The target is a density of 6.88 g/cm³ for GdYGe2 (Amm2), with a tolerance of 0.01 g/cm³. We vary the biaxial strain in the (100) plane and compute each setting with PET-OMat-S in UPET. We restrict the calculations to the settings -0.5, 0, +0.5 and +1 %, since the setup admits no others.

We start at -0.5 % and obtain 6.97 g/cm³. The current value is too high. Since stretching a crystal usually lowers its density, the search moves to +0.5 %, which gives 6.88 g/cm³. That meets the tolerance, so no further run is needed.